### Control of the band gap of TiSi3C4 (P3m1) through the strain along [11-20] under uniaxial stress

I searched for the strain along [11-20] under uniaxial stress at which the calculated band gap of TiSi3C4 (P3m1) equals 0.922 eV within 0.010 eV. All runs used LDA in VASP 6.6.1. I could run the calculations only at the following settings: -4.5, -3, -1.5 and 0 %.

My first calculation was made at 0 % and gave 1.037 eV. At the extreme setting used first, the result came out too high. This left settings on one side only, and the following run, at -1.5 %, gave 1.006 eV. A linear estimate from the last two results puts the target near -5.6 %. I used the closest available setting, -4.5 %, which gave 0.769 eV. According to a linear estimate, the target lies at about -2.6 %. The run at -3 %, as close to this as the settings allow, gave 0.928 eV. This falls within the tolerance, and the search was complete.